Target: density of 12.048 g/cm³ ± 0.200 g/cm³ among 11 crystals that contain aluminium. Candidates are calculated one by one with RPBE in VASP 6.6.1.

Candidates with their known mean atomic mass:

```
candidate	structure	mean atomic mass (u)
Hf3Ti3Al2Au	Amm2	103.33
Ta3AlC2	P6_3/mmc	98.98
ScAlN2	P4/mmm	24.99
AlGaAsN	P-6m2	46.41
AlGaO3	R-3	28.94
Na2AlBC2	P-6m2	17.97
Al2Mo	I4/mmm	49.97
CaAl9Pt2	P6/mmm	56.09
AlAg	Pmmn	67.43
AlN	rock salt	20.49
Al2SeS	Pmn2_1	41.25
```

Earlier results for crystals that contain aluminium show that those with a higher mean atomic mass mostly have a higher density. This guides the choice of the next candidate.

Al2Mo is calculated first and gives 5.283 g/cm³. Too low. Ta3AlC2, whose mean atomic mass is 98.98 u, is higher in mean atomic mass and gives 12.113 g/cm³. That is within the tolerance around the target of 12.048 g/cm³, so this crystal is the answer. The search took two runs.